The question is which isotropic strain brings the volume per atom of SrBr2 (anatase) to 42.83 Å³, within 0.30 Å³. It is answered with PBEsol in the unnamed code. The data set covers 0, +0.82, +2.32 and +4.21 % and no other settings.

Run 1 is at 0 %. The result is 41.75 Å³.

So far the result is too low. We know that a stretched lattice has more volume per atom. This points to +0.82 %, which gives 42.78 Å³. This matches the target of 42.83 Å³ within the tolerance. The search stops after two runs.